Finding the pressure that gives YOF (R-3m) a chosen maximum zone-centre phonon frequency without LO shift

The task here is to find the pressure that brings the maximum zone-centre phonon frequency without LO shift of YOF (R-3m) to 453 cm⁻¹, with a tolerance of 1 cm⁻¹. The answer comes from calculations with SevenNet-0 using SevenNet 0.13.0. Calculations are available only at the following settings: 0, 2.5, 5 and 10 GPa.

At 2.5 GPa, the first calculation gives 459 cm⁻¹. This lies above the target. To learn which way the value moves, we add a run at 5 GPa, and it gives 465 cm⁻¹.

A straight line through the last two runs reaches the target at about 0.0 GPa. The nearest available setting is 0 GPa, which gives 453 cm⁻¹. The result lies within the tolerance, so no further runs are needed.